Which of the crystals that contain vanadium meets a set longitudinal speed of sound

Among 10 crystals that contain vanadium, we look for a longitudinal speed of sound of 6.05 km/s within 0.10 km/s. Candidates are run one after another with SevenNet-l3i5 in SevenNet. For each candidate, the mean nearest-neighbour distance from earlier calculations is as follows.

| candidate | mean nearest-neighbour distance (Å) |
|---|---|
| TaVN2 (Imm2) | 2.14 |
| Nb2VCN2 (I4mm) | 2.11 |
| Ti2VCN2 (I4mm) | 2.08 |
| Ti3VO8 (C2/m) | 1.95 |
| ZrHfVN3 (Imm2) | 2.16 |
| Ti3VN4 (Pm-3m) | 2.11 |
| HfVSiC (R3m) | 2.24 |
| HfVNiPt5Si8 (Pm) | 2.43 |
| V4Co2Ni2Si3Ge (Fmm2) | 2.33 |
| VCo2MoSi2 (P-4m2) | 2.37 |

The choice is guided by earlier results for crystals that contain vanadium: where the mean nearest-neighbour distance is larger, the longitudinal speed of sound is mostly lower.

For ZrHfVN3, the first candidate, the result is 6.55 km/s. Too high. Moving to a larger mean nearest-neighbour distance, we try HfVSiC (2.24 Å) and get 5.99 km/s. With this result, the crystal that was looked for is found after two runs.